**Finding the biaxial strain in the (001) plane at which ZrTi6N7 (C2/m) reaches a given volume per atom**

For ZrTi6N7 (C2/m), a volume per atom of 9.418 Å³ is wanted, with a tolerance of 0.020 Å³. The biaxial strain in the (001) plane is changed from run to run, and the volume per atom is calculated each time with GFN1-xTB in tblite 0.8.0. For this question, the settings at which runs can be carried out are -1.5, -0.75, 0, +0.75 and +1.5 %, and no others.

First, the calculation is run at +0.75 %, giving 9.334 Å³. A value that is too low has been obtained. As stretching a crystal usually gives it more volume, the next run is made at +1.5 %. This run yields 9.418 Å³. The result is close enough to the target, 9.418 Å³, and no further runs are needed. In total, two runs were made.